### The pressure needed for a chosen maximum zone-centre phonon frequency without LO shift in PbS (rock salt)

Target: a maximum zone-centre phonon frequency without LO shift of 67 cm⁻¹ for PbS (rock salt), with a tolerance of 3 cm⁻¹. We vary the pressure and calculate each case with r2SCAN in VASP 6.6.1. The available runs are at 0, 1.5, 3 and 6 GPa only.

The first calculation is at 0 GPa, and it gives 47 cm⁻¹.

The first run used a setting at the end of the range. Its result was too low. Only settings on one side remain. The next run uses 1.5 GPa. It gives 69 cm⁻¹.

This is close enough to 67 cm⁻¹, within the tolerance. The search ends after two runs.

Exactly 67 cm⁻¹ lies, by interpolation, at about 1.36 GPa.